Memo: which of the films that contain cobalt meets the wanted density of states near the Fermi level

Out of 10 films that contain cobalt, I want one whose density of states near the Fermi level comes to 0.327 states/eV per atom within 0.030 states/eV per atom. The calculations use PBEsol in VASP, and I do them for one candidate at a time. The candidates and their mean nearest-neighbour distances, taken from earlier calculations, are listed below.

```
candidate      crystal structure                     film  mean nearest-neighbour distance (Å)
Co2Ni2Cu(001)               Immm                   18.6 Å                                2.405
CoB4(010)                   Pnnm                    8.0 Å                                1.752
CoPd(10-10)                 R-3m                    3.8 Å                                2.448
FeCo2Ge(110)             Heusler                    4.0 Å                                2.353
TaAlCo2(110)              P4/mmm                    3.9 Å                                2.454
CaCo2As2(101)             I4/mmm                    7.4 Å                                2.372
Fe2CoO3(001)                   –  13 Å, Fe at the surface                                2.071
CoPt(001)                   P2/m                   19.4 Å                                2.549
Co2PtSi6(001)               Immm                   22.8 Å                                2.309
CoNiCu(110)                 Imm2                   10.1 Å                                2.414
```

Among films that contain cobalt, a larger mean nearest-neighbour distance has mostly gone with a higher density of states near the Fermi level in earlier results, so I chose the next candidate on that basis. For CaCo2As2(101), the first candidate, I get 0.602 states/eV per atom. Since the result is above the target, I picked a crystal with a smaller mean nearest-neighbour distance: Co2PtSi6(001), at 2.309 Å. It gives 0.337 states/eV per atom. The result meets the target value 0.327 states/eV per atom, so this is the crystal I was looking for.